The volume per atom of Ba2HfTiO6 (Pmm2) is to reach 14.388 Å³, within 0.040 Å³, by a suitable choice of biaxial strain in the (001) plane. Calculations with PET-OMat-S in UPET find it. Only the settings -2.4, -1.2, 0, +1.2 and +2.4 % can be used for runs.

Run 1, at 0 %, gives 14.170 Å³.
With the value too low and given that stretching a crystal usually gives it more volume, the search moves to +2.4 %. Result: 14.611 Å³.
By a straight line through the last two runs, the target lies at about +1.2 %. Running +1.2 %, the closest available, yields 14.385 Å³.
This matches 14.388 Å³ within the tolerance, which ends the search.